# In-plane stress of RbKCu2O4 (Amm2) as a function of biaxial strain in the (001) plane

The aim was to find the biaxial strain in the (001) plane for which the in-plane stress of RbKCu2O4 (Amm2) equals -1.7 GPa within 0.2 GPa. All runs used PBEsol in VASP 6.6.1. Calculations are available only at the following settings: -1.6, -0.8, +0.8 and +1.6 %.

The search started at +0.8 % with a result of 0.8 GPa.

It is known that more stretching needs more tensile stress. As the value so far was too high, the search moved to -1.6 %, where the result was -1.6 GPa.

The tolerance is thus satisfied, and the search terminates after two runs.